### A search over crystals that contain nitrogen for a chosen density

Here the question is which crystal among 10 crystals that contain nitrogen reaches a density of 6.7 g/cm³, within 0.2 g/cm³. We calculate the density candidate by candidate with SCAN in VASP 6.6.1. Below you find the mean atomic mass of each candidate, taken as known before the search starts.

| candidate | structure | mean atomic mass (u) |
|---|---|---|
| HfMo3N4 | P2/m | 65.3 |
| AlGaAsN | P3m1 | 46.4 |
| AlGaIn2N4 | I-4 | 47.8 |
| V2N | rutile | 38.6 |
| TiN | P6_3/mmc | 30.9 |
| HfTiNbN3 | P3m1 | 60.2 |
| Mg3ZnN | Pm-3m | 30.5 |
| NaNO3 | R-3c | 17.0 |
| InB2PN2 | P3m1 | 32.6 |
| BN | wurtzite | 12.4 |

The choice of candidates is guided by earlier results for crystals that contain nitrogen, in which a higher mean atomic mass mostly comes with a higher density.

We start with NaNO3, whose density comes out as 2.4 g/cm³. The result lies below the target. Following the rule of thumb, we pick a crystal whose mean atomic mass is higher, namely AlGaAsN (46.4 u), and obtain 4.7 g/cm³. Because the value is below the target, we look for a higher mean atomic mass and take HfTiNbN3 (60.2 u). Its result is 9.4 g/cm³. A straight line through the last two results puts the target at a mean atomic mass of about 52.3 u. Nearest remaining: AlGaIn2N4 (47.8 u), which gives 6.1 g/cm³. After four runs, the search ends without a match. Judging by the results so far and the rule that guided the search, the crystal we want should have a mean atomic mass between 47.8 u and 60.2 u, yet none of the untried candidates falls in that range. The closest result was that of AlGaIn2N4, at 6.1 g/cm³.